Which of 13 crystals that contain lead has an effective hole mass of 0.364 mₑ, within 0.030 mₑ? We calculate the effective hole mass with LDA in CP2K 2026.2, one candidate at a time. Earlier calculations give the band gap of each candidate, as the following table lists.

| candidate | structure | band gap (eV) |
|---|---|---|
| MgPbSe2 | R3m | 1.19 |
| PbO | Pbcm | 1.89 |
| HgPbTe2 | P6_3mc | 0.40 |
| Mg3Pb5Te6Se2 | Cm | 0.56 |
| TiSnPb2O6 | I4mm | 2.33 |
| MgPbTeSe | P3m1 | 0.71 |
| PbTiO3 | Amm2 | 1.78 |
| PbSb2O6 | P-31m | 1.56 |
| Pb2OF2 | C2/m | 2.63 |
| MgPb2Se3 | P-3m1 | 0.33 |
| ZrTiPb2O6 | P4mm | 1.62 |
| Ti2SnPb3O9 | P4mm | 1.51 |
| Cd4Pb2Se3S3 | P3m1 | 0.84 |

Earlier results for crystals that contain lead guide the search. In these crystals, the effective hole mass is mostly larger when the band gap is larger.

The first candidate, PbO, gives 2.162 mₑ.

The result lies above the target. We therefore turn to MgPb2Se3, whose band gap of 0.33 eV is smaller, and obtain 0.152 mₑ.

From a straight line through the last two results, the target corresponds to a band gap of about 0.49 eV. Of the crystals left, Mg3Pb5Te6Se2 (0.56 eV) fits best and returns 0.507 mₑ.

A straight line through the last two results puts the target at a band gap of about 0.47 eV. Among the crystals left, HgPbTe2 comes nearest with 0.40 eV, and it gives 0.378 mₑ.

So the search ends here, with the crystal it looks for.